# Search for a given volume per atom in crystals of four elements

Aim: among 12 crystals of four elements, find one with a volume per atom of 28.315 Å³, within 0.800 Å³. Candidates are calculated one by one with PBEsol in GPAW. Known mean atomic mass of the candidates:

```
candidate    structure  mean atomic mass (u)
Ti4AlCdC2        P-6m2                 44.36
Sr2TiI2N2       I4/mmm                 72.13
Cs4AuRhC4        P-3m1                 87.96
BeHg2SeS2         P3m1                 92.21
Be2Si2As3P          Pm                 41.24
KLaTi2O6        P4/mmm                 36.97
Li2Ga2CdSn         R3m                 64.07
CdPbSeS           P3m1                107.66
MgZn2CdO4       I4/mmm                 41.43
Mn3CoNiPt         P4mm                 79.59
LaAl2BiO6     P4_2/mcm                 49.78
CsRb3Ba4I12         Pm                123.07
```

The choice is guided by earlier results for crystals of four elements: a higher mean atomic mass has mostly come with a larger volume per atom.

Starting with KLaTi2O6, the calculated volume per atom is 11.837 Å³.

To go up, the next choice is Cs4AuRhC4, whose mean atomic mass of 87.96 u is higher. It gives 28.842 Å³.

This is the crystal that was wanted, and the search ends.